**Identifying a crystal with the target mean nearest-neighbour distance among crystals of space group P3m1 that contain carbon**

We search 11 crystals of space group P3m1 that contain carbon for a mean nearest-neighbour distance of 1.9702 Å, within 0.0200 Å, with one PBE calculation in GPAW per candidate.

The known mean atomic mass of the candidates is as follows:

```
candidate  mean atomic mass (u)
TiNb3SiC3                  48.8
Si2Ge3C3                   38.8
HfTiCN                     63.1
Si5SnC6                    27.6
SiC3                       16.0
Si5PbC6                    35.0
Ti5TaC4                    46.8
Si3Sn2C5                   38.2
NbSi2Ge2C                  51.1
SiC3O8                     16.0
Si5GeC6                    23.8
```

Earlier results for crystals of space group P3m1 that contain carbon show that those with a higher mean atomic mass mostly have a larger mean nearest-neighbour distance, which guides the choice.

We start with HfTiCN, whose mean nearest-neighbour distance comes out as 2.2112 Å. Since the result is too high, we turn to a lower mean atomic mass and take NbSi2Ge2C (51.1 u). It gives 2.2144 Å. The result for NbSi2Ge2C moved away from the target, against the rule of thumb, so the mean atomic mass is not all that counts. The search continues. Being too high, the result calls for a lower mean atomic mass. Si2Ge3C3, with 38.8 u, gives 1.9722 Å. This result is within tolerance of the target, so this is the crystal sought.